Using PBEsol in VASP, we look for the biaxial strain in the (0001) plane at which the density of Ta4Nb3C7 (R3m) equals 11.60 g/cm³ to within 0.03 g/cm³. Only the settings -2, -1, 0, +1 and +2 % can be computed, and the search is restricted to these values.

The first run, at 0 %, gives 11.73 g/cm³.

The result so far is too high, and stretching a crystal usually lowers its density. On that basis the search continues with +1 %, which returns 11.59 g/cm³.

This is within the tolerance, so the search ends here.

An interpolation between the runs suggests that exactly 11.60 g/cm³ lies at about +0.93 %.